I look for a phonon-limited resistivity at 300 K of 35 μΩ cm, within 1 μΩ cm, among 12 crystals of three elements. Each candidate is calculated separately with PBEsol in the unnamed code. Earlier calculations give the Drude plasma energy of each candidate:

```
candidate,structure,Drude plasma energy (eV)
Al3CuRu2,Cmmm,4.447
SrGa2Pt3,P6/mmm,5.620
Ti2NiMo,P4/mmm,4.509
TaRuGe,P4/nmm,4.302
Ti2AlMo,Heusler,3.561
Hf2AlN,R-3m,4.305
Hf2AlSi2,Immm,4.365
LaZrN2,R-3m,5.480
Sc2PSe,R-3m,4.574
HfTiN2,R-3m,7.280
NbWMo2,P4/mmm,7.824
TaW2Mo3,P4/mmm,7.291
```

My choice follows earlier results for crystals of three elements, in which the phonon-limited resistivity at 300 K is mostly lower where the Drude plasma energy is higher.

Starting with TaW2Mo3: 5 μΩ cm. Too low a result was obtained, and the next candidate, Ti2AlMo, was picked for its lower Drude plasma energy of 3.561 eV. Its result is 37 μΩ cm. The last two results, joined by a straight line, point to a Drude plasma energy of about 3.794 eV. I pick TaRuGe, at 4.302 eV, and get 35 μΩ cm. That matches 35 μΩ cm, so the search ends here.